Finding the shear strain between [001] and [100] at which Sr2TaBiO6 (Amm2) reached a chosen band gap

I wanted to know at which shear strain between [001] and [100] the band gap of Sr2TaBiO6 (Amm2) would come to 1.305 eV, within 0.005 eV. This was worked out with PBE calculations in Quantum ESPRESSO. The crystal structures used here had been relaxed beforehand with PBEsol. Calculations could be done only for the settings 0, +1.5, +3 and +4.5 %, and no values between or beyond these were available.

At 0 %, the first calculation gave 1.206 eV. With the first result too low at the outermost setting, only one direction was left to search. I then ran +1.5 %, and it gave 1.214 eV. Moving in the same direction, the next run was made at +3 %, further on than before. It gave 1.249 eV. A linear estimate from the last two runs put the target at about +5.4 %. The closest setting available was +4.5 %, and the run there gave 1.307 eV. The result was within the tolerance, and the search ended here after four runs.

The runs were recorded in the table below in the same order as they were made.

| strain (%) | band gap (eV) |
|---|---|
| 0 | 1.206 |
| 1.5 | 1.214 |
| 3 | 1.249 |
| 4.5 | 1.307 |